This search goes through 11 crystals that contain copper for a band gap of 0.54 eV, within 0.08 eV. LDA calculations in SIESTA 5.4.2 treat one candidate at a time. Atomic positions and cells were first relaxed with HSE06.

Each candidate's mean atomic mass, known beforehand, is given below.

| candidate | structure | mean atomic mass (u) |
|---|---|---|
| Ga6Cu2AsP3Te4 | Fmm2 | 76.48 |
| YCuO2 | R-3m | 46.11 |
| CuBiO2 | R-3m | 76.13 |
| CuAgSb2S4 | Pmn2_1 | 67.90 |
| AlCu2BS4 | I-4 | 36.64 |
| CuScO2 | R-3m | 35.12 |
| ZnCdCu4Sn2S8 | C2 | 57.87 |
| AlGaCu2Te4 | Pc | 91.77 |
| GaCuTe2 | I-42d | 97.12 |
| Y2Cu3BiO6 | C2/m | 56.12 |
| AlGaCu2Te4 | I-4 | 91.77 |

Earlier results for crystals that contain copper suggest that a higher mean atomic mass usually comes with a smaller band gap. The search uses this. The search starts with GaCuTe2, which gives 0.28 eV. Since the value is too low, AlGaCu2Te4 (Pc) is tried next for its lower mean atomic mass of 91.77 u. It gives 0.51 eV. This crystal meets the target of 0.54 eV, and the search ends after two runs.